The question is which of 11 crystals of space group Pm has a density of 5.74 g/cm³, within 0.10 g/cm³. I calculated the density for one candidate at a time, with LDA in CP2K. The mean atomic mass is already known for each candidate. Here it is:

| candidate | mean atomic mass (u) |
|---|---|
| Zr3TiSe2O6 | 48 |
| Mo4Te2SeS5 | 73 |
| Bi2Sb2Te2Se3S | 119 |
| TiMoTeSe2S | 77 |
| ZnHg3TeSe2S | 123 |
| Fe3NiAs4 | 66 |
| Cd3Ni4Si3 | 66 |
| MgZn2Al2Si3N8 | 25 |
| Mo2TeSe2S | 85 |
| YAlGa2N4 | 39 |
| Si3SnPbC3 | 56 |

Among crystals of space group Pm, a higher mean atomic mass mostly goes with a higher density. That is what earlier results show. It guided my choice here.

The first candidate is Fe3NiAs4. Its density comes out as 8.62 g/cm³.

The result is above the target. I moved to a crystal with a lower mean atomic mass, MgZn2Al2Si3N8 with 25 u. It comes out at 4.13 g/cm³.

A straight line through the last two results puts the target at a mean atomic mass of about 40 u. YAlGa2N4 comes nearest among those left, at 39 u. It gives 5.25 g/cm³.

The last two results, on a straight line, reach the target at a mean atomic mass near 45 u. Among the candidates left, Zr3TiSe2O6 is nearest with 48 u. It comes out at 5.56 g/cm³.

Joining the last two results with a straight line, the target falls at a mean atomic mass of about 53 u. Of the remaining crystals, Si3SnPbC3 is closest, at 56 u. It gives 6.26 g/cm³.

The short answer is that the search found nothing. In total it took five runs. Based on what we computed and on the search rule, the mean atomic mass we need lies between 48 u and 56 u. I went through the candidates we had not tried yet. None of them has a mean atomic mass in that range. The best we got was 5.56 g/cm³, for Zr3TiSe2O6.